We look for the biaxial strain in the (001) plane that brings the density of Zr3HfO8 (I-42m) to 7.292 g/cm³. A deviation of 0.020 g/cm³ is allowed. The method is SevenNet-0, in SevenNet 0.13.0. The choice of setting is limited to -3.6, -2.4, -1.2 and 0 %.

The first run is at -2.4 %. It gives 7.158 g/cm³.

The result is too low. Recall that stretching a crystal usually lowers its density. We therefore try -3.6 % and get 7.297 g/cm³.

The result is close enough to 7.292 g/cm³. The search ends after two runs.

To hit 7.292 g/cm³ exactly, interpolation suggests a setting of about -3.56 %.